At which biaxial strain in the (110) plane does the mean nearest-neighbour distance of Al3Fe (Cu3Au type) reach 2.627 Å, within 0.005 Å? This is answered by calculations with PET-OMAD-S in UPET. The admissible settings are -3.6, -2.4, -1.2 and 0 %, and no values between them are computed.

The first run, at 0 %, gives 2.662 Å.

The value so far is too high. Since stretching a crystal usually moves its atoms apart, the next setting is -2.4 %, which gives 2.598 Å.

A linear estimate gives about -1.3 %. The next run uses the nearest available setting, -1.2 %, and yields 2.630 Å.

This meets the target of 2.627 Å within the tolerance. The search is complete.

All runs described above are collected in the following table in the order of execution.

| strain (%) | mean nearest-neighbour distance (Å) |
|---|---|
| 0 | 2.662 |
| -2.4 | 2.598 |
| -1.2 | 2.630 |